The aim is the pressure at which CaC2 (I4/mmm) has a lattice parameter a of 3.77 Å, within 0.01 Å. Runs with PET-OMAD-S in UPET are used to find it. The available settings are limited to 0, 2, 4, 6 and 8 GPa.

The first run, at 0 GPa, gives 3.82 Å. So far the value was too high. The next setting, 2 GPa, lies on the side indicated by the fact that pressure usually shortens the lattice parameters. Its result was 3.77 Å. This is within the tolerance. The search ends after two runs.